GeSnO2 (P4mm): mean nearest-neighbour distance against biaxial strain in the (001) plane

Problem: find the biaxial strain in the (001) plane for which the mean nearest-neighbour distance of GeSnO2 (P4mm) equals 2.132 Å within a tolerance of 0.002 Å. Calculations use rVV10 in VASP. Consider only -4.5, -3, -1.5 and 0 %, since runs at any other setting are not possible here.

At 0 %, the calculation yields 2.164 Å. With the value too high, the next setting is chosen on the side indicated by the fact that stretching a crystal usually moves its atoms apart. This is −1.5 %, and the result is 2.148 Å. Drawing a straight line through the last two results puts the target near −3.0 %. The closest setting available is −3 %. It gives 2.132 Å. This lies within the tolerance, and the search ends.

The complete sequence of runs is summarized below.

```
strain (%)	mean nearest-neighbour distance (Å)
0	2.164
-1.5	2.148
-3	2.132
```